Which strain along [110] under uniaxial stress gives FeNi3 (Cu3Au type) the maximum zone-centre phonon frequency without LO shift we want

At what strain along [110] under uniaxial stress does the maximum zone-centre phonon frequency without LO shift of FeNi3 (Cu3Au type) come to 301.46 cm⁻¹, to within 0.80 cm⁻¹? I looked for it with SevenNet-0, run in SevenNet. The runs are limited to -3, -2, -1 and 0 %.

Starting at 0 %, I got 292.96 cm⁻¹. My first run sat at the very end of the available settings. Its value came out too low. So the search can only move in one direction. I ran -1 % next. The result is 296.14 cm⁻¹. A linear estimate through the last two runs points to about -2.7 %. -3 % is the nearest setting available, and it gives 308.87 cm⁻¹. The linear estimate from the last two runs is about -1.8 %. I used -2 %, the closest setting, and got 301.34 cm⁻¹. That is close enough to the target of 301.46 cm⁻¹, and I stopped there.